## Tuning the density of Pb7Te2S5 (C2/m) by adjusting the strain along [010] under uniaxial stress

The target is a density of 7.988 g/cm³ for Pb7Te2S5 (C2/m), to within 0.004 g/cm³. Runs with PBEsol in the unnamed plane-wave code at different values of the strain along [010] under uniaxial stress are used to locate it. We were able to run the calculations at -1.5, -0.75, 0, +0.75 and +1.5 %, and at no other settings.

Starting at 0 %, we obtain 7.969 g/cm³.

Because stretching a crystal usually lowers its density, a result that is too low tells us which side of the range to try next. We therefore choose -1.5 % and obtain 8.011 g/cm³.

Drawing a straight line through the two most recent points gives roughly -0.68 % for the target. The closest setting we can use is -0.75 %, and it yields 7.989 g/cm³.

Since this matches the target of 7.988 g/cm³ within the tolerance, no further runs are needed.